# Crystals of space group P-6m2 that contain chlorine and the search for a wanted Fermi velocity

This section searches 8 crystals of space group P-6m2 that contain chlorine for a Fermi velocity of 5.29 ×10⁵ m/s, with a tolerance of 0.09 ×10⁵ m/s. We compute the Fermi velocity of one candidate after another with PBE in Quantum ESPRESSO. Each candidate comes with a known mean atomic mass, listed here.

| candidate | mean atomic mass (u) |
|---|---|
| LiInAsCl | 58.0 |
| LiInPCl | 47.0 |
| LiInBiCl | 91.5 |
| InAgPCl | 72.3 |
| Hf2NCl | 101.6 |
| NaInPCl | 51.1 |
| Zr2NCl | 58.0 |
| InCuPCl | 61.2 |

Within crystals of space group P-6m2 that contain chlorine, a crystal with a higher mean atomic mass mostly also has a higher Fermi velocity, according to earlier results. The choice of the next candidate rests on this. For InCuPCl, our first candidate, the calculation yields 4.40 ×10⁵ m/s. Too low a value calls for a higher mean atomic mass. With 72.3 u, InAgPCl fits, and its calculation yields 5.30 ×10⁵ m/s. This is the crystal the search looks for, and the search ends after two runs.